### Mean nearest-neighbour distance of CuAg2C3S3N3 (Cm) as a function of share of S replaced by Se

This part of the data set records a search for the share of S replaced by Se that brings the mean nearest-neighbour distance of CuAg2C3S3N3 (Cm) to 1.5202 Å, to within 0.0020 Å, using calculations with r2SCAN in the unnamed code. Calculations in this data set can be run only at 0, 33.3, 66.7 and 100 %, and no intermediate settings are available.

Starting at 66.7 %, the value obtained is 1.5485 Å.

The result is too high, but one run cannot show which way the setting should change, so the next calculation is done at 100 %. It gives 1.5630 Å.

A linear estimate from the last two runs places the target near 2 %, so the next run is made at the nearest available setting, 0 %. It yields 1.5190 Å.

As this lies within the tolerance of the target, the search ended at this point.

The following table records each of the runs described above, kept in the order in which they were made.

| share replaced (%) | mean nearest-neighbour distance (Å) |
|---|---|
| 66.7 | 1.5485 |
| 100 | 1.5630 |
| 0 | 1.5190 |